For NbB (Cmcm), find the thickness of a film with (001) faces at which the work function comes to 3.42 eV within 0.01 eV. Each run is a calculation with PBE in VASP. Results can be obtained for 4.8, 6.3, 7.9 and 9.5 Å, and for no other settings.

The first run, at 7.9 Å, gives 3.44 eV. Since the value is too high and a single run gives no direction, a second run follows at 6.3 Å, with 3.54 eV. Turning around after the wrong step, the run at 9.5 Å gives 3.42 eV. This is within the tolerance, so the search ends here.

The table below collects every run from the steps above, in the order they were carried out.

| thickness (Å) | work function (eV) |
|---|---|
| 7.9 | 3.44 |
| 6.3 | 3.54 |
| 9.5 | 3.42 |